This memo sets out a search for the pressure giving SnPb2Se3 (I4/mmm) a density of 7.9 g/cm³ within 0.1 g/cm³, using PBE calculations in GPAW. Runs are limited to 0, 1, 2 and 4 GPa, and no intermediate settings are available.

The initial run was made at 0 GPa and gave 7.3 g/cm³. The result stands too low, and pressure raises the density. On that basis 1 GPa is chosen next and gives 7.5 g/cm³.

The change was in the right direction but insufficient, so we went on to 4 GPa, which gives 7.9 g/cm³. This meets the target of 7.9 g/cm³ within tolerance. The search is complete after three runs.